Selecting crystals that contain gallium by minimum direct gap

Goal: find, among 14 crystals that contain gallium, a crystal whose minimum direct gap is within 0.1 eV of 1.6 eV. The minimum direct gap of each candidate is calculated separately with AM05 in SIESTA.

Earlier calculations already provide the volume per atom for each candidate. These values are:

```
candidate	structure	volume per atom (Å³)
GaBN2	P-4m2	8.4
AlGa2N3	Cm	11.2
AlGaIn2As4	P-42m	26.0
Sc2GaInO6	P-3m1	12.3
AlGa2P3	Cm	20.6
AlGa2As3	Cm	23.3
AlGa2Sb3	Cm	29.4
GaBO3	R-3c	8.7
AlGa4As2P3	R3m	21.7
Al6GaAs6N	Cm	20.9
CaGa2Te4	Cccm	31.2
Ga5AsP4	Cm	21.0
Ga3In5Te8	C2	30.8
Al3GaSb4	Cm	29.6
```

Earlier results show a trend for crystals that contain gallium. Those whose volume per atom is larger mostly have a smaller minimum direct gap, and this guides the selection. For GaBO3, the first candidate, the minimum direct gap comes out at 3.9 eV. Above target, so the search moves to AlGa2As3, with a larger volume per atom (23.3 Å³), and obtains 0.7 eV. The last two results, on a straight line, place the target near a volume per atom of 19.2 Å³. We take AlGa2P3, the closest of the rest at 20.6 Å³, and obtain 1.5 eV. This is the crystal the search was looking for.